Goal: find the biaxial strain in the (001) plane that brings the mean nearest-neighbour distance of CdCu2SnS4 (I-42m) to 2.352 Å, give or take 0.001 Å. Method: PBEsol, code: GPAW 26.7.0. The setup allows runs at -2.4, -1.2, 0, +1.2 and +2.4 % and at nothing in between.

We start at 0 % and get 2.337 Å.

The value so far is too low. Since stretching a crystal usually moves its atoms apart, the next setting to try is +2.4 %, which gives 2.352 Å.

This is close enough to the target of 2.352 Å, and the search stops after two runs.